### Setting the volume per atom of CsK2ScV2O8 (P-3m1) through the choice of strain along [11-20] under uniaxial stress

For CsK2ScV2O8 (P-3m1), the strain along [11-20] under uniaxial stress giving a volume per atom of 16.185 Å³ within 0.010 Å³ is located with PET-OMat-S+D3(BJ) calculations in UPET 0.3.1. Calculations are available only at -3, -2, -1 and 0 %.

A first run at 0 % gives 16.300 Å³. −2 % is chosen next because the value is too high and stretching a crystal usually gives it more volume. It gives 16.145 Å³. The results at −2 % and 0 % bracket the target. A run at −1 %, between the two, gives 16.219 Å³. The search ends without a match: −2 % and −1 % are adjacent settings whose results bracket 16.185 Å³, but both lie outside the tolerance. −1 % comes closest, at 16.219 Å³, and a straight line between the two results meets the target near −1.5 %.